For ZrTe (Pnma), we need the strain along [100] under uniaxial stress at which its mean nearest-neighbour distance comes to 2.877 Å within 0.001 Å. We find it with PBE runs in GPAW. We can run at -0.5, 0, +0.5 and +1 % only.

Starting at 0 %, the calculation yields 2.880 Å. Next comes -0.5 %, chosen because stretching a crystal usually moves its atoms apart and the value so far is too high. This run gives 2.877 Å. This lies within the tolerance of the target, so the search ends after two runs.